### GaP (zinc blende): the isotropic strain required for a prescribed shortest interatomic distance

Calculations at the PBEsol level in the unnamed plane-wave code were used to locate the isotropic strain at which GaP (zinc blende) attains a shortest interatomic distance of 2.336 Å, to within 0.002 Å. Runs can be carried out only at -3, -2.5, -2, -1, -0.5, 0, +0.5, +1, +1.5, +2, +2.5 and +3 %, with no intermediate settings.

The first run, at 0 %, gives 2.355 Å. It is known that stretching the lattice lengthens the bonds. As the value reached so far is too high, the search moves to the side this points to, where -0.5 % gives 2.343 Å. The linear estimate based on the last two runs is about -0.79 %, and the closest setting that can be used, -1 %, gives 2.331 Å. The target of 2.336 Å lies between the results for the neighbouring settings -1 % and -0.5 %, but neither result is within the tolerance. The closer of the two is -1 %, with 2.331 Å, and a straight line between the two results reaches the target at about -0.79 %.